To find which of 9 crystals of four elements reaches a band gap of 1.901 eV (within 0.090 eV), candidates were run one by one with HSE06@PBE in GPAW. Prior to the calculations, each structure was relaxed with PBEsol.

Already available for all candidates is the mean atomic mass, shown below.

| candidate | structure | mean atomic mass (u) |
|---|---|---|
| MgZnCd2Se4 | P3m1 | 78.80 |
| Al4In2As5P | Cm | 61.93 |
| NaLiTa2O6 | Pmm2 | 48.78 |
| LaAl2BiO6 | R32 | 49.78 |
| Cs2HgS2O6 | R-3m | 56.96 |
| Na2Li2SO | R-3m | 17.99 |
| Ca6As3Br2Cl | P31m | 55.04 |
| MgTaNbO6 | P-42_1m | 43.79 |
| K2NaRhF6 | Fm-3m | 31.81 |

For crystals of four elements, earlier results link a higher mean atomic mass to a smaller band gap in most cases. The choice of candidates follows that trend.

The first candidate is Na2Li2SO, and its band gap comes out as 2.903 eV. The value is above target. A higher mean atomic mass should help, so K2NaRhF6 (mean atomic mass 31.81 u) was run next and gives 4.426 eV. K2NaRhF6 goes against the rule of thumb, showing that mean atomic mass does not fully determine the result. Further candidates follow. Next, MgZnCd2Se4, picked for its higher mean atomic mass of 78.80 u because the last value was too high. It returns 1.915 eV. Since this crystal fits, the search stops after three runs.